# Formation energy screening of crystals of space group C2/m against a target value

Among 11 crystals of space group C2/m, one is sought whose formation energy equals -0.951 eV/atom to within 0.090 eV/atom. Calculations with PBE in Quantum ESPRESSO 7.5 are made for a single candidate at a time. The mean nearest-neighbour distance of each candidate is known from earlier calculations and is listed below.

```
candidate   mean nearest-neighbour distance (Å)
LiFePd2O4                                1.9050
Sc3InN4                                  2.2393
LuYSi2O7                                 1.7458
Cs2CuAgO2                                2.2737
Co3Ni2Si10                               2.3087
Mg2MnB6                                  1.9579
ZrHfCo4Si4                               2.3657
NiCu5                                    2.5314
La4NiPdO8                                2.1443
MnFeNi4Pt2                               2.6072
Li3Co2SbO6                               2.0632
```

In earlier work on crystals of space group C2/m, those with a larger mean nearest-neighbour distance were mostly found to have a higher formation energy. Candidates are picked with this in mind. First to be calculated is MnFeNi4Pt2, with a formation energy of -0.189 eV/atom. Since the result is above the target, ZrHfCo4Si4 is chosen next for its smaller mean nearest-neighbour distance of 2.3657 Å. Its result is -0.765 eV/atom. Drawing a straight line through the two latest results gives a mean nearest-neighbour distance of about 2.2877 Å. Cs2CuAgO2, with 2.2737 Å, is the nearest of those remaining and gives -0.876 eV/atom. That matches the target of -0.951 eV/atom to within tolerance, so this crystal is the one sought, found after three runs.